### Choosing the share of In replaced by Al at which Ga5In3As8 (Cm) attains a required formation energy

For Ga5In3As8 (Cm), which share of In replaced by Al gives a formation energy of −0.319 eV/atom, within 0.005 eV/atom? We answer this with calculations in VASP 6.6.1, using PBE. A run may be requested at 0, 33.3, 66.7 and 100 %, but not at any other setting.

A first calculation at 100 % yields −0.398 eV/atom.

With the first run already at an end of the range and its value too low, there was just one direction left to go. Moving that way to 66.7 % gave −0.360 eV/atom.

A straight line through the last two runs reaches the target at about 31 %. The nearest available setting is 33.3 %, which gives −0.321 eV/atom.

The result falls within the tolerance, so no further runs are needed. In all, three runs were made.